The question here is which of 15 crystals that contain indium has an effective hole mass of 0.585 mₑ, within 0.050 mₑ. The effective hole mass was calculated with PBEsol in FLEUR, for one candidate at a time. All structures were taken from an earlier relaxation with PBE. The table below gives the band gap for each candidate, as obtained in earlier calculations.

| candidate | band gap (eV) |
|---|---|
| Ca3In2N4 (C2/c) | 0.8 |
| Sc3InN4 (C2/m) | 0.9 |
| Sc2AlInN4 (Pmmm) | 0.8 |
| Al3InSb2As2 (Cmm2) | 0.4 |
| Sc6AlInN8 (Pmmm) | 0.5 |
| KInTe2 (I4/mcm) | 1.0 |
| YSc2InN4 (P2/m) | 0.7 |
| Al3InN4 (Pm) | 2.0 |
| Li2GaInO4 (P-3m1) | 2.0 |
| GaInHgTe4 (I-4) | 0.5 |
| ScInN2 (R3m) | 1.2 |
| MgIn2O4 (spinel) | 1.7 |
| ScInO3 (R-3c) | 1.8 |
| Al3InAs4 (P-43m) | 1.1 |
| InBN2 (P3m1) | 0.8 |

Earlier results for crystals that contain indium show that those with a larger band gap mostly have a larger effective hole mass. We use this to guide the choice of candidates.

1. Starting with ScInN2, we obtain an effective hole mass of 0.940 mₑ.
2. This is too high, so the next candidate should have a smaller band gap. We chose Ca3In2N4, with a band gap of 0.8 eV, which gives 0.385 mₑ.
3. The linear estimate based on the last two results is a band gap of about 0.9 eV. We therefore calculated Sc3InN4, whose band gap of 0.9 eV is the closest among those left, and obtained 0.564 mₑ.

This crystal is the one we were looking for, and the search ends here.